Finding a crystal with a chosen minimum direct gap among crystals of space group R3m

We have 11 crystals of space group R3m and want one with a minimum direct gap of 0.384 eV, give or take 0.080 eV. The minimum direct gap is calculated with MS2, using GPAW 26.7.0, for one crystal at a time. Keep in mind that the structures were not relaxed with the same method: the relaxation was done with PBEsol. The mean atomic mass of all candidates is known beforehand and is given in the table.

```
candidate   mean atomic mass (u)
Ga2AsP                     61.34
HfFe2MoSb2                104.94
AlInP2                     50.94
In2AsP                     83.88
GaBP2                      35.62
AlBBiAs                    80.42
Al2AsP                     39.96
Hf2NiPtSn2                141.36
GaAlP2                     39.66
InAuAsCl                  105.54
K4ZnAsP                    46.81
```

The search is guided by a trend seen in earlier results for crystals of space group R3m, where a higher mean atomic mass mostly goes with a smaller minimum direct gap.

We begin with AlBBiAs, which gives 0.600 eV. Since we are above the target, we move to a higher mean atomic mass. The candidate is In2AsP (83.88 u), and it gives 0.436 eV. This crystal meets the target of 0.384 eV within the tolerance, so it is the one we were looking for. The search took two runs.